**Screening crystals with the Heusler structure by lattice parameter a**

I have 13 crystals with the Heusler structure to choose from and want one with a lattice parameter a of 5.940 Å, within 0.030 Å. The lattice parameter a is calculated with PET-OMat-S in UPET 0.3.1, candidate by candidate. I do not need to calculate the mean atomic mass. It is known for all candidates and listed here.

```json
[
  {"candidate": "FeCo2Sn", "mean atomic mass (u)": 73.11},
  {"candidate": "NdSmZn2", "mean atomic mass (u)": 106.34},
  {"candidate": "VCo2Sn", "mean atomic mass (u)": 71.88},
  {"candidate": "AlCoAg2", "mean atomic mass (u)": 75.41},
  {"candidate": "Co2AgSn", "mean atomic mass (u)": 86.11},
  {"candidate": "TiNi2Sn", "mean atomic mass (u)": 70.99},
  {"candidate": "AgAuPd2", "mean atomic mass (u)": 129.42},
  {"candidate": "ZnCo2Ge", "mean atomic mass (u)": 63.97},
  {"candidate": "AlNi2Ag", "mean atomic mass (u)": 63.06},
  {"candidate": "CoNi2Sn", "mean atomic mass (u)": 73.76},
  {"candidate": "AlGaCo2", "mean atomic mass (u)": 53.64},
  {"candidate": "AlFe2Mo", "mean atomic mass (u)": 58.66},
  {"candidate": "ZrCo2Sn", "mean atomic mass (u)": 81.95}
]
```

For crystals with the Heusler structure, earlier results suggest that the lattice parameter a is mostly larger where the mean atomic mass is higher. I let this guide the search.

The first candidate is TiNi2Sn. Its lattice parameter a comes out as 6.113 Å.

Since the value is too high, I choose a crystal with a lower mean atomic mass, namely AlNi2Ag at 63.06 u. Its result is 5.940 Å.

That matches the target of 5.940 Å, and I stop after two runs.